Target: a mean nearest-neighbour distance of 2.2430 Å, within 0.0400 Å. Candidates: 12 crystals that contain calcium. Each is calculated in turn with r2SCAN+D3(BJ), using the unnamed code. For all candidates, the mean atomic mass is already available:

| candidate | mean atomic mass (u) |
|---|---|
| CaH6C2 (P2_1/c) | 7.8 |
| Ca2AlAgS4 (I-42m) | 42.9 |
| CaGaC (P4/nmm) | 40.6 |
| Ca3Ag3SbP2 (P-62m) | 69.7 |
| Ca6GaN5 (P6_3/mcm) | 31.7 |
| CaMgSn2O6 (R3) | 39.8 |
| CaHfBr6 (Pmma) | 87.2 |
| SrCaTi2O6 (I-42m) | 31.9 |
| SrCaO4 (I422) | 31.9 |
| Ba2Sr2CaO5 (Cm) | 57.0 |
| Ca2SF2 (P-3m1) | 30.0 |
| Ca2TaInO6 (P4/mmm) | 47.2 |

Since earlier results for crystals that contain calcium mostly pair a higher mean atomic mass with a larger mean nearest-neighbour distance, the search is guided by the mean atomic mass.

First candidate: Ca3Ag3SbP2, with 2.8011 Å.

The result is above the target. A lower mean atomic mass is needed, so Ca2AlAgS4 (42.9 u) comes next and gives 2.4102 Å.

A straight line through the last two results puts the target at a mean atomic mass of about 31.4 u. Of those left, Ca6GaN5 (31.7 u) is nearest and gives 2.2186 Å.

This is the crystal sought, and the search stops here after three runs.